### Density of states near the Fermi level of SrMn2As2 (P-3m1) as a function of biaxial strain in the (0001) plane: locating a target value

This section determines, by r2SCAN calculations in VASP 6.6.1, the biaxial strain in the (0001) plane that brings the density of states near the Fermi level of SrMn2As2 (P-3m1) to 0.947 states/eV per atom with a tolerance of 0.010 states/eV per atom. Note on method: the structures were relaxed with PBEsol ahead of, and independently of, the calculations reported here. The available runs are restricted to -2, -1, 0, +1 and +2 %.

Run one is made at 0 % and gives 0.850 states/eV per atom. The value is too low. With only one point there is no indication of direction, so a second run follows at +1 %, giving 0.914 states/eV per atom. The last step went the right way but not far enough, so the next run is at +2 %, further on. It gives 0.941 states/eV per atom. The target is reached to within tolerance, and the search ends.